This search seeks the pressure at which the mean nearest-neighbour distance of TiWCN (P3) equals 2.0337 Å within 0.0009 Å, computed with PET-OMat-S in UPET. Calculations are available only at 0, 2.5, 5 and 10 GPa.

We begin at 0 GPa and obtain 2.0430 Å. The value is too high. Since pressure usually brings the atoms closer together, the next setting is 2.5 GPa, which gives 2.0385 Å. From a straight line through the last two points, the target lies near 5.2 GPa. The run at 5 GPa, closest to it, yields 2.0342 Å. The target is reached at 5 GPa, with 2.0342 Å.